Using VASP with PBEsol, a series of runs is made to locate the share of Tl replaced by Zn at which the density of Tl (hcp) matches 7.558 g/cm³ to within 0.200 g/cm³. The set of permitted settings is limited to 0, 25, 50, 75 and 100 %, and any run must use one of these.

The search begins at 25 %, where the value is 10.880 g/cm³. Too high so far. A second run, needed to establish the direction, is made at 75 % and returns 8.979 g/cm³. The last step went the right way but not far enough, so the next run is at 100 %, further on. It gives 7.604 g/cm³. This is within tolerance of the target, so the search ends here.

The runs described above are listed in the table below in the order in which they were carried out.

| share replaced (%) | density (g/cm³) |
|---|---|
| 25 | 10.880 |
| 75 | 8.979 |
| 100 | 7.604 |